We search for the thickness of a film with (110) faces that gives CaB6 (Pm-3m) a mean nearest-neighbour distance of 1.854 Å within 0.001 Å. The mean nearest-neighbour distance is calculated with r2SCAN in VASP 6.6.1. Only the settings 5.9, 8.8, 11.7 and 14.7 Å are available for calculation.

At 5.9 Å, the first run yields 1.838 Å.

At the starting setting, which lies at one end of the range, the value came out too low. All remaining candidates lie on one side of this setting. Of these, 8.8 Å was run next. Its result is 1.849 Å.

The last step moved toward the target without reaching it. Going further, the run at 11.7 Å gives 1.854 Å.

The deviation from 1.854 Å is within the tolerance. In total, the search took three runs.

The following table gives every run described above, in the order of execution.

| thickness (Å) | mean nearest-neighbour distance (Å) |
|---|---|
| 5.9 | 1.838 |
| 8.8 | 1.849 |
| 11.7 | 1.854 |